For Mn3Ge (P6_3/mmc), I searched for the biaxial strain in the (10-10) plane that gives a volume per atom of 12.19 Å³ within 0.03 Å³, using calculations with PBE in GPAW. My calculations are limited to the settings 0, +1.2, +2.4 and +3.6 %.

My first run, at 0 %, gave 12.08 Å³. Because stretching a crystal usually gives it more volume, and my value was too low, I tried +1.2 % next and obtained 12.21 Å³. Because this result is within the tolerance of the target, I did not need any further runs. If I interpolate between the runs, exactly 12.19 Å³ would be reached at about +1.02 %.